# Which of the crystals of space group P-42m that contain oxygen reaches the wanted formation energy

We search 8 crystals of space group P-42m that contain oxygen for a formation energy of -3.3084 eV/atom within 0.1000 eV/atom, running PBEsol in VASP 6.6.1 for one candidate after another. Previous calculations provide the volume per atom of every candidate, as listed below.

| candidate | volume per atom (Å³) |
|---|---|
| ZrTi3O8 | 10.023 |
| NaAgO | 18.786 |
| Cu8SO3 | 14.017 |
| ZrHf2NbO8 | 10.770 |
| Au8SO3 | 18.545 |
| Ag8SO3 | 18.930 |
| Li8SO3 | 13.992 |
| ZrHf2TiO8 | 10.594 |

For crystals of space group P-42m that contain oxygen, earlier results link a larger volume per atom to a higher formation energy in most cases. This trend guides which candidate is tried next.

1. First, Ag8SO3 is calculated, giving a formation energy of -0.0556 eV/atom.
2. Above the target, so the search turns to a smaller volume per atom. ZrHf2NbO8, at 10.770 Å³, yields -3.3080 eV/atom.

This crystal matches the target of -3.3084 eV/atom, and the search ends after two runs.